# Adjusting share of Ni replaced by Pt to reach a target density in CoNiB (Fmmm)

Target for this search: a density of 10.9 g/cm³ for CoNiB (Fmmm), within 0.3 g/cm³, set by choosing the share of Ni replaced by Pt. The runs are done with PBEsol in VASP 6.6.1. Runs are possible only at the following settings: 0, 25, 50, 75 and 100 %.

The search begins at 0 %, which gives 8.5 g/cm³.

Too low at the extreme setting means the remaining settings are all on one side. The next run uses 50 % and returns 11.6 g/cm³.

The target lies between the results at 0 % and 50 %, so the next run is at 25 %, in between. It gives 10.1 g/cm³.

At this point the search stops with no setting inside the tolerance. For the neighbours 25 % and 50 % the results enclose 10.9 g/cm³, and the nearer one is 50 %, with 11.6 g/cm³. Drawing a straight line between the two results gives about 38 % for the target.